Calculations with PBEsol in VASP are made one candidate at a time, to find which of 12 crystals of three elements has an effective hole mass of 0.52 mₑ, within 0.06 mₑ. For every candidate, the minimum direct gap is known from previous calculations:

| candidate | structure | minimum direct gap (eV) |
|---|---|---|
| B3P2N | Imm2 | 0.892 |
| Zn5CdS6 | R3m | 1.562 |
| KIn2Cl3 | Immm | 2.035 |
| InAlN2 | C2 | 0.975 |
| ZrTeO4 | Cmmm | 1.666 |
| KInTe2 | I4/mcm | 1.137 |
| LuNiP | half-Heusler | 1.179 |
| AgAu3O2 | R-3m | 1.070 |
| Al3GaP4 | Amm2 | 1.464 |
| VAlO4 | Cmcm | 3.115 |
| BaTiO3 | P4mm | 2.166 |
| Li6SeS2 | I4/mmm | 3.292 |

Earlier results for crystals of three elements show that those with a larger minimum direct gap mostly have a larger effective hole mass as well, which helps guide the choice.

First up is InAlN2, with a result of 0.33 mₑ. Since the value is below the target, LuNiP follows, its minimum direct gap of 1.179 eV being larger. It returns 0.23 mₑ. With LuNiP, the value drifts away from the target despite the rule of thumb. So minimum direct gap is only part of the picture, and the search carries on. To bring the value up, a crystal with a larger minimum direct gap is chosen: Al3GaP4, at 1.464 eV. It gives 0.30 mₑ. A straight line through the last two results puts the target at a minimum direct gap of about 2.360 eV. Of the candidates left, BaTiO3 comes nearest (2.166 eV), and it gives 1.13 mₑ. The last two points suggest, along a straight line, a minimum direct gap near 1.650 eV. Among those left, ZrTeO4 is closest at 1.666 eV, and its result is 2.61 mₑ. Against expectation, ZrTeO4 lands further from the target. Clearly minimum direct gap alone does not decide the outcome, and the search continues. Since the value is above the target, Zn5CdS6 follows, its minimum direct gap of 1.562 eV being smaller. It returns 0.55 mₑ. This crystal fits, and the search ends here.